### Searching among crystals of four elements for a crystal with a chosen mean nearest-neighbour distance

The search covers 15 crystals of four elements and looks for a mean nearest-neighbour distance of 2.473 Å, allowing 0.040 Å. Candidates are calculated singly with PET-MAD-S 1.6+D3(BJ), using UPET.

The table below gives the mean atomic mass of each candidate, which is available before the search begins.

```
candidate     structure  mean atomic mass (u)
Li2AgPSe4         I-42m                  58.6
Sc2Al3GaN6           Cm                  27.1
K2NbSbO6         P4/mmm                  38.9
SiGeN2O              Cm                  28.9
Zr2SiGeO8          Pmmm                  34.3
AlInAsP            Pmm2                  61.9
Bi2Sb4Te3Se6       C2/m                 117.4
Cs2Pb2Br5Cl      I4/mmm                 111.5
Rb4B4Se5S7           P1                  50.2
MgZnSeS            P3m1                  50.2
LuBe2N2Cl         P-6m2                  42.7
Hf4TeSe6S            Pm                 112.3
Cu2ZnSnS4           I-4                  54.9
Rb2TaNbS6         Fm-3m                  63.7
AlInAsP             R3m                  61.9
```

For crystals of four elements, a higher mean atomic mass has mostly been found together with a larger mean nearest-neighbour distance in earlier results. The search uses this to decide which candidate to calculate next.

The first candidate is Hf4TeSe6S, whose mean nearest-neighbour distance comes out as 2.647 Å. Since the result lies above the target, a crystal with a lower mean atomic mass is taken next: Rb2TaNbS6, at 63.7 u, which gives 2.624 Å. With the last result too high, Rb4B4Se5S7 is chosen next for its lower mean atomic mass of 50.2 u. Its calculation gives 2.247 Å. The linear estimate from the last two results is a mean atomic mass of about 58.3 u. Among those left, Li2AgPSe4 lies closest (58.6 u) and gives 2.337 Å. Since the result lies below the target, a crystal with a higher mean atomic mass is taken next: AlInAsP (Pmm2), at 61.9 u, which gives 2.445 Å. The result matches the target of 2.473 Å within the tolerance, so the search stops with this crystal.